Search among 12 crystals that contain zinc for a longitudinal speed of sound of 5.9 km/s, within 0.1 km/s. Method: PBEsol in VASP, one candidate per run. Previously calculated mean nearest-neighbour distances of the candidates are as follows.

```
candidate      structure  mean nearest-neighbour distance (Å)
Sr3ZnO4            Pm-3m                                2.490
Mg2Zn3SeS4         I-4m2                                2.377
ZnTeO4              P2/c                                1.930
ZnAlCo      half-Heusler                                2.413
La2ZnSi             Amm2                                2.825
MgZnSi2S6             P1                                2.149
ZnSiO3              Imm2                                1.832
Mg2ZnCdTe4            Cm                                2.713
Mg2ZnCdS4             Cm                                2.393
Zn2CdTe3            P3m1                                2.656
Zn2Si2As3P            C2                                2.326
ZnCdCu2O4         P4/mmm                                2.183
```

Earlier results for crystals that contain zinc show that those with a larger mean nearest-neighbour distance mostly have a lower longitudinal speed of sound. This guides the choice of candidates. La2ZnSi is calculated first: 3.5 km/s. The value is too low. Zn2Si2As3P, with a smaller mean nearest-neighbour distance of 2.326 Å, comes next and gives 5.6 km/s. A straight line through the last two results puts the target at a mean nearest-neighbour distance of about 2.255 Å. Nearest among those left: ZnCdCu2O4 (2.183 Å), giving 5.7 km/s. By a linear estimate from the last two results, the target lies at about 1.897 Å in mean nearest-neighbour distance. Next is ZnTeO4 (1.930 Å): 5.9 km/s. This crystal satisfies the search for 5.9 km/s. Total: four runs.